Which of 12 crystals that contain oxygen has a median optical transition energy of 8.958 eV, within 0.300 eV? We calculate the median optical transition energy for one candidate at a time, with HSE06 in VASP 6.6.1. Here is the minimum direct gap of each candidate, as known from earlier calculations.

| candidate | structure | minimum direct gap (eV) |
|---|---|---|
| Ba3CdO4 | Amm2 | 1.6 |
| MgO | rock salt | 6.6 |
| GeSiO3 | cubic perovskite | 3.5 |
| SrTiO3 | cubic perovskite | 3.7 |
| LiNbO3 | P4mm | 4.2 |
| TiO2 | I4_1/amd | 4.0 |
| ZrGeO3 | cubic perovskite | 2.8 |
| GeCO4 | I-4 | 7.5 |
| ZrSnPb2O6 | P4/mmm | 3.6 |
| Ta2O5 | C2/m | 4.9 |
| NaNbO3 | P4mm | 4.1 |
| W3MoO12 | I4mm | 1.5 |

Among crystals that contain oxygen, a larger minimum direct gap mostly goes with a higher median optical transition energy, as earlier results show. This guides our next pick.

The first candidate is W3MoO12. Its median optical transition energy comes out as 6.508 eV.

The result lies below the target. The next candidate needs a larger minimum direct gap. We take GeSiO3 (3.5 eV) and get 7.749 eV.

We draw a straight line through the last two points. It predicts the target near a minimum direct gap of 5.4 eV. The closest remaining candidate is Ta2O5 (4.9 eV). Its result is 9.637 eV.

The linear estimate gives a minimum direct gap of about 4.4 eV. Of the crystals left, LiNbO3 lies nearest, at 4.2 eV. We get 9.092 eV.

LiNbO3 meets the target with 9.092 eV. The search takes four runs.